### Finding the strain along [010] under uniaxial stress that gives Si2Ge3Sn (Imm2) a desired volume per atom

We next determine the strain along [010] under uniaxial stress that gives Si2Ge3Sn (Imm2) a volume per atom of 22.60 Å³, within 0.02 Å³, through a series of LDA calculations in VASP. Runs are available at -3, -2, -1 and 0 % and at no other settings.

A first run at -3 % returns 22.47 Å³. The value so far is too low. Since stretching a crystal usually gives it more volume, the next run moved to -1 %, which gave 22.74 Å³.

The linear estimate based on the last two runs is about -2.0 %. Running at -2 %, the nearest setting on offer, gives 22.61 Å³. The result falls within the tolerance, so this setting is the one we keep.